### Finding the biaxial strain in the (0001) plane at which InSe (R3m) reaches a target volume per atom

The question addressed here is which biaxial strain in the (0001) plane brings the volume per atom of InSe (R3m) to 28.775 Å³, to within 0.040 Å³, and it is answered by a series of PBE+D3(BJ) calculations with GPAW 26.7.0. Runs are available at -0.75, 0, +0.75 and +1.5 % and at no other setting.

A first calculation at 0 % gives a value of 29.026 Å³. As the current result is too high and stretching a crystal usually gives it more volume, the search continues on the side this indicates, with -0.75 %. That run gives 28.765 Å³. This lies within the tolerance around the target of 28.775 Å³, so the search ends here after two runs.